## Screening crystals of space group I-4m2 for a desired effective hole mass

Which of 11 crystals of space group I-4m2 has an effective hole mass of 0.433 mₑ, within a tolerance of 0.100 mₑ? To answer this, the effective hole mass of individual candidates is calculated in turn with PBE in ABINIT 10.8.3.

The band gap of each candidate is known from earlier calculations and is listed in the following table.

```
candidate   band gap (eV)
AlGa4P5              1.62
Al3As2P              1.49
Zn3Te2S              0.96
HfTiSiGeO8           2.74
YNbSi2O8             2.63
VGaSi2O8             1.27
Zr2TiSiO8            3.56
AlGa4N5              1.96
Y2AsPO8              4.23
ScVSi2O8             1.05
ScSnSe2I             0.71
```

The choice of candidates draws on earlier results for crystals of space group I-4m2, which indicate that a larger band gap mostly goes together with a larger effective hole mass. The calculation for AlGa4P5, taken first, gives 0.230 mₑ. Since the result falls short of the target, the next candidate is chosen with a larger band gap. This is AlGa4N5, with a band gap of 1.96 eV, and its calculation yields 0.416 mₑ. With this result, the crystal sought has been found, the target of 0.433 mₑ having been met after two runs.